Search among crystals of three elements for a target electronic permittivity

The task is to find which of 10 crystals of three elements has an electronic permittivity of 2.285, within 0.200. The electronic permittivity is calculated for one candidate at a time, with PBEsol in the unnamed code.

The table shows the band gap for each candidate. These values were obtained in earlier calculations.

| candidate | structure | band gap (eV) |
|---|---|---|
| Lu2SO2 | Ima2 | 2.20 |
| Mg3ZnO4 | Pm-3m | 2.22 |
| CaPb3F8 | Pm-3m | 4.43 |
| Al3AsP2 | P-4m2 | 1.20 |
| SiCO4 | P-6m2 | 5.70 |
| NaNbO3 | R-3 | 4.12 |
| Al4AsP3 | Amm2 | 1.21 |
| SrTiO3 | P4mm | 1.85 |
| LaCS | C2/m | 1.34 |
| NaHO | P2_1/m | 3.00 |

Among crystals of three elements, a larger band gap mostly goes with a lower electronic permittivity. The search uses this to pick candidates.

A first calculation for CaPb3F8 yields an electronic permittivity of 3.167. This result is too high. A crystal with a larger band gap is therefore next. This is SiCO4, with a band gap of 5.70 eV. It gives 2.352. The tolerance is met. The search ends after two runs.